Search over strain along [1-100] under uniaxial stress for AlN (wurtzite). Target effective hole mass: 0.684 mₑ within 0.003 mₑ. Each run is an r2SCAN+D3(BJ) calculation in GPAW. The input structures had been relaxed with PBEsol first. The choice is limited to -3, -1.5, 0, +1.5 and +3 %. Runs at other settings are not possible.

The first run is at 0 %. It gives 0.699 mₑ.

The value lies above the target. A second run at +3 % should show the direction. It gives 0.683 mₑ.

This is within the tolerance. The search ends here.